## Searching crystals that contain mercury for a given volume per atom

This section searches 10 crystals that contain mercury for a volume per atom of 40.4 Å³, with a tolerance of 0.8 Å³. We compute the volume per atom of one candidate after another with r2SCAN in the unnamed code. Each candidate comes with a known mean atomic mass, listed here.

| candidate | structure | mean atomic mass (u) |
|---|---|---|
| Mg2ZnHg3O6 | C2/m | 68 |
| MgHgTe2 | P-4m2 | 120 |
| Mg2ZnCd2HgTe6 | P1 | 109 |
| MnHgO3 | cubic perovskite | 61 |
| Be2CdHgS4 | P3m1 | 57 |
| Cd2Hg2Te3Se | R3m | 136 |
| CdHgSn2S4 | P3m1 | 85 |
| Hg3P2 | Ia-3 | 133 |
| Ag2HgGeSe4 | I-42m | 101 |
| AgHgI2 | P3m1 | 141 |

The choice of candidates draws on earlier results for crystals that contain mercury: within this group, a larger volume per atom mostly accompanies a higher mean atomic mass.

We begin with Hg3P2, which gives 24.7 Å³. The value lies below the target. We therefore choose AgHgI2, with a higher mean atomic mass of 141 u, and obtain 40.0 Å³. This crystal matches the target 40.4 Å³ and ends the search after two runs.